Screening crystals of space group P2_1/c by mean nearest-neighbour distance

Here the search runs over crystals, not settings: 14 crystals of space group P2_1/c, each calculated in turn with PBEsol in VASP, until one has a mean nearest-neighbour distance of 2.14 Å within 0.02 Å. Each candidate's mean atomic mass is already available:

| candidate | mean atomic mass (u) |
|---|---|
| Pd7Se2 | 100.3 |
| FeNiB2 | 34.0 |
| CuF2 | 33.8 |
| OsP4 | 62.8 |
| La2MgZrO6 | 48.9 |
| PdPtSe2S2 | 87.3 |
| SrSnO2 | 59.6 |
| RuP4 | 45.0 |
| BaPS3 | 52.9 |
| Na2CuF4 | 26.5 |
| HfS2 | 80.9 |
| Sn2Sb2O7 | 53.9 |
| WO2 | 71.9 |
| CoNiF4 | 32.3 |

In earlier results for crystals of space group P2_1/c, the mean nearest-neighbour distance mostly rises with the mean atomic mass, so a higher mean atomic mass points to a larger mean nearest-neighbour distance. This guides our choice. First comes CoNiF4: 1.99 Å. This lies below the target. A crystal with a higher mean atomic mass comes next, namely La2MgZrO6 (48.9 u), and the result is 2.14 Å. That meets the target: La2MgZrO6 gives 2.14 Å. The search took two runs.